At what pressure does the lattice parameter c of La3Ag (P6_3/mmc) reach 5.123 Å within 0.005 Å? Runs with PBEsol in VASP settle this. Calculations are available only at 0, 1, 2 and 3 GPa, so the answer must be chosen from these settings.

The search begins at 0 GPa with a value of 5.199 Å.
Because pressure usually shortens the lattice parameters, a value that is too high calls for a move to 2 GPa. That setting gives 5.126 Å.
This agrees with the target of 5.123 Å within the tolerance, so the search ends after two runs.